For CdZnS2 (P3m1), the mean nearest-neighbour distance is to be brought to 2.397 Å, within 0.001 Å, by choice of biaxial strain in the (0001) plane. Each run is a calculation with PBEsol in VASP 6.6.1. Only the following settings are available for calculation: -2, -1, 0, +1 and +2 %.

The first run, at 0 %, gives 2.384 Å.
The value so far is too low. Since stretching a crystal usually moves its atoms apart, the next run uses +1 %. It gives 2.391 Å.
A line through the last two points meets the target at about +1.9 %. The run at +2 %, the nearest setting, yields 2.397 Å.
This meets the target 2.397 Å within the tolerance. The search ends, having taken three runs.

For reference, the runs are tabulated here in the order in which they were carried out.

| strain (%) | mean nearest-neighbour distance (Å) |
|---|---|
| 0 | 2.384 |
| 1 | 2.391 |
| 2 | 2.397 |